Tuning the lattice parameter a of Zn3Bi2 (Pn-3m) by pressure

At which pressure does the lattice parameter a of Zn3Bi2 (Pn-3m) come to 6.429 Å, within 0.010 Å? Calculations with MACE-MPA-0 in MACE 0.3.16 are used to answer this. No runs can be made at settings other than 0, 1.5, 3 and 6 GPa.

A first run at 0 GPa yields 6.566 Å. So far the result is too high. It is known that pressure usually shortens the lattice parameters. This points to 3 GPa as the next setting, and it gives 6.426 Å. The result lies close enough to the target of 6.429 Å, so no further run is needed.